# A crystal with a chosen volume per atom, picked from crystals of space group Fm-3m

Among 10 crystals of space group Fm-3m, which one has a volume per atom of 10.102 Å³, within 0.700 Å³? PBEsol calculations in VASP are run for one candidate at a time.

For every candidate, the mean atomic mass is already known. It is listed below.

| candidate | mean atomic mass (u) |
|---|---|
| Cs2InAgCl6 | 70.1 |
| K2AuSbCl6 | 61.0 |
| Sr2TiBiO6 | 52.8 |
| La2YAlO6 | 49.0 |
| Tl2SnBr6 | 111.9 |
| Na2PtH6 | 27.5 |
| Ba2CaMoO6 | 50.7 |
| ZrGe2SnO6 | 45.1 |
| SrPb2TeO6 | 72.6 |
| BaSrV2O6 | 42.3 |

In earlier data on crystals of space group Fm-3m, candidates whose mean atomic mass is higher mostly also have a volume per atom that is larger. The next pick relies on this.

Ba2CaMoO6 is calculated first. It gives 14.629 Å³. Too high. Next is a crystal with a lower mean atomic mass, BaSrV2O6 at 42.3 u. Result: 11.555 Å³. Too high, so the search moves to a lower mean atomic mass. Na2PtH6 has 27.5 u and gives 10.526 Å³. This is the crystal searched for. The search ends.